### Pressure as a route to a target lattice parameter c in HgCdSe2 (P-4m2)

Task: find the pressure that gives HgCdSe2 (P-4m2) a lattice parameter c of 6.0311 Å, within 0.0060 Å. The answer comes from LDA calculations done in Quantum ESPRESSO 7.5. A run can be set up at 0, 1, 2, 3 and 4 GPa, but not at any other setting.

At 1 GPa, the first value is 5.9954 Å.

So far the result is too low. It is known that pressure usually shortens the lattice parameters. This points to 0 GPa as the next setting, which gives 6.0302 Å. This result is close enough to the target, so no further run is needed.